Sought: a crystal among 10 films with (111) faces with a surface energy of 1.12 J/m², to within 0.10 J/m². Calculations use PBEsol in GPAW, one candidate after another. Earlier calculations supply the mean nearest-neighbour distance for all candidates, which are listed here.

```
candidate      crystal structure    film  mean nearest-neighbour distance (Å)
LaIn3(111)            Cu3Au type  10.9 Å                                 3.22
LiGa3(111)            Cu3Au type   9.3 Å                                 2.80
Co3Mo(111)            Cu3Au type   6.1 Å                                 2.47
AlNi3(111)            Cu3Au type   6.1 Å                                 2.46
Li2Se(111)          antifluorite   6.9 Å                                 2.55
La2MnGa6(111)              Fm-3m   5.1 Å                                 2.61
TaCo3(111)            Cu3Au type   4.1 Å                                 2.43
Cs2TiCl6(111)              Fm-3m  11.8 Å                                 2.61
YGa3(111)             Cu3Au type   7.3 Å                                 2.87
Fe3Ge(111)            Cu3Au type   4.1 Å                                 2.45
```

Among films with (111) faces, a larger mean nearest-neighbour distance mostly goes with a lower surface energy, according to earlier results. The choice of candidate follows this.

The first calculation, for Co3Mo(111), gives 2.95 J/m². That is too high, so a crystal with a larger mean nearest-neighbour distance comes next: YGa3(111), with 2.87 Å. It gives 1.12 J/m². This crystal meets the target within the tolerance, which ends the search.